# Screening of crystals that contain nitrogen for elastic constant C11

Which of 11 crystals that contain nitrogen has an elastic constant C11 of 565.2 GPa, to within 20.0 GPa? To answer this, the elastic constant C11 is calculated for individual candidates in turn, using LDA in VASP 6.6.1.

The table below lists the formation energy of each candidate, as known from earlier calculations.

| candidate | formation energy (eV/atom) |
|---|---|
| HfTiN2 (P4/mmm) | -2.159 |
| TiInN2 (P4/mmm) | -0.772 |
| HfN (rock salt) | -2.214 |
| TaN (P-62m) | -1.566 |
| Li5ScTeN2 (P4/mmm) | -0.886 |
| Fe4N (Pm-3m) | -0.211 |
| YSc2AlN4 (R3m) | -1.972 |
| Al4PN3 (P-43m) | -1.164 |
| ScAlGaN3 (P3m1) | -1.380 |
| Li5AlTeN2 (P4/mmm) | -0.738 |
| ZrHfN2 (P4/mmm) | -2.203 |

The selection relies on a trend seen in earlier results for crystals that contain nitrogen: those with a higher formation energy mostly have a lower elastic constant C11.

The search begins with HfN. Its elastic constant C11 is calculated as 697.5 GPa.

The result lies above the target, so TaN is taken next because of its higher formation energy of -1.566 eV/atom. It gives 578.1 GPa.

This is the crystal that was sought, and the search ends.